The search is for one of 14 crystals with the cubic perovskite structure that contain oxygen with a lattice parameter a of 4.2363 Å, give or take 0.0090 Å. Each candidate is calculated in turn with BLYP in SIESTA. Here is the known mean atomic mass for each candidate:

| candidate | mean atomic mass (u) |
|---|---|
| NaNbO3 | 32.8 |
| CaTiO3 | 27.2 |
| SrHfO3 | 62.8 |
| HfGeO3 | 59.8 |
| CaHfO3 | 53.3 |
| NaTaO3 | 50.4 |
| HfPbO3 | 86.7 |
| KNbO3 | 36.0 |
| BaTiO3 | 46.6 |
| AgNbO3 | 49.8 |
| SrTiO3 | 36.7 |
| PbTiO3 | 60.6 |
| KTaO3 | 53.6 |
| PbZrO3 | 69.3 |

Earlier results for crystals with the cubic perovskite structure that contain oxygen offer a useful guide: those with a higher mean atomic mass mostly have a larger lattice parameter a as well.

Our first calculation, for KNbO3, gives 4.0656 Å. The value lies below the target. A crystal with a higher mean atomic mass should help, so PbZrO3 (69.3 u) is next, giving 4.2383 Å. That settles it: this crystal is the one we were after.